Here the question is at what strain along [010] under uniaxial stress the volume per atom of GeSnO4 (Cmmm) comes to 10.83 Å³ within 0.02 Å³, and it is answered by r2SCAN calculations run in VASP. Only the settings -1.2, 0, +1.2 and +2.4 % were accessible in the calculations.

A value of 10.72 Å³ is obtained in the first run, at 0 %. Because stretching a crystal usually gives it more volume, a result that is too low points to +1.2 % as the next setting. That run gives 10.82 Å³. This lies within the tolerance, so the search ends here.